**Finding a wanted band gap among crystals that contain nitrogen**

Target: a band gap of 1.80 eV, within 0.20 eV. The candidates are 12 crystals that contain nitrogen. Their band gap is calculated one by one with PW91 in PySCF 2.15.1. The crystal structures were relaxed beforehand with PBEsol.

Each candidate's mean atomic mass is given in the following table.

```
candidate,structure,mean atomic mass (u)
YAl2GaN4,P-42m,34
Al2GaN3,P3m1,28
BN,wurtzite,12
TaN,wurtzite,97
ScInN2,P3m1,47
Zr2CN,P3m1,52
AlN,wurtzite,20
AlGa3P2N2,P3m1,41
HfTiV2C2N2,P4/mmm,48
GaN,wurtzite,42
TiWCN,P4/mmm,64
Y2Si3N4O3,P-42_1m,31
```

The candidates are crystals that contain nitrogen. For such crystals that contain nitrogen, earlier results link a higher mean atomic mass with a smaller band gap in most cases. The choice relies on this link.

A first calculation for AlGa3P2N2 gives 0.00 eV. Too low. The next pick is AlN, whose mean atomic mass is lower, at 20 u. The result is 4.31 eV. Drawn straight through the last two results, the line meets the target near 32 u in mean atomic mass. Y2Si3N4O3 comes nearest of the rest, at 31 u. The value is 2.88 eV. The result is too high. Next comes YAl2GaN4, with a higher mean atomic mass of 34 u. Its value is 1.86 eV. This crystal is the one sought. The search ends.